The question was which of 13 films that contain tantalum came to a density of states near the Fermi level of 0.92 states/eV per atom, within 0.03 states/eV per atom. Candidates were calculated one after the other with PBEsol in VASP 6.6.1.

Known from previous calculations, the mean nearest-neighbour distance of the candidates was as follows.

| candidate | crystal structure | film | mean nearest-neighbour distance (Å) |
|---|---|---|---|
| TaSi2(001) | I4/mmm | 4.1 Å | 2.51 |
| Ta6Au(111) | – | 13 Å, Au at the surface | 2.75 |
| Ta5NbN6(10-10) | P-62m | 9.0 Å | 2.03 |
| ScTaB2(100) | Pmn2_1 | 9.4 Å | 2.07 |
| Ta3Ru2N5(10-10) | – | 8 Å, Ru at the surface | 2.03 |
| TiTaSi2(11-20) | P-6m2 | 4.4 Å | 2.55 |
| TaNbW2Si8(010) | Cmm2 | 4.0 Å | 2.49 |
| Zr3Ta5Al2N5(100) | – | 8 Å, Al at the surface | 2.09 |
| HfTa4C5(100) | C2/m | 9.1 Å | 2.11 |
| TaIrSi(010) | Pnma | 7.6 Å | 2.46 |
| TaN(10-11) | P-62m | 7.3 Å | 2.03 |
| HfTa(11-20) | R-3m | 9.1 Å | 2.84 |
| HfTa2C3(10-10) | P-3m1 | 8.3 Å | 2.08 |

For films that contain tantalum, earlier results showed mean nearest-neighbour distance and density of states near the Fermi level rising together: where the mean nearest-neighbour distance was larger, the density of states near the Fermi level was mostly higher as well. The candidates were chosen accordingly. The first crystal calculated was Ta3Ru2N5(10-10), with a result of 0.43 states/eV per atom. Since the value was too low, the next candidate needed a larger mean nearest-neighbour distance. TaNbW2Si8(010), at 2.49 Å, was run and gave 0.92 states/eV per atom. That matched the target of 0.92 states/eV per atom within the tolerance, and the search among crystals stopped here.